I wanted to find the share of Se replaced by S at which PtTeSe (single layer) has a mean nearest-neighbour distance of 2.5378 Å (tolerance 0.0010 Å), so I ran VASP with r2SCAN at several settings. The settings available to me are 0, 25, 50, 75 and 100 %, and nothing in between.

At 75 %, the first result was 2.5340 Å. This was too low. To see which way the value moves, I ran 50 % as well and got 2.5404 Å. I could not find a setting within the tolerance. The target, 2.5378 Å, lies between what I got for 50 % and for 75 %, which are next to each other in the list. 50 % is closer, with 2.5404 Å, and linear interpolation suggests the target would be reached near 60 %.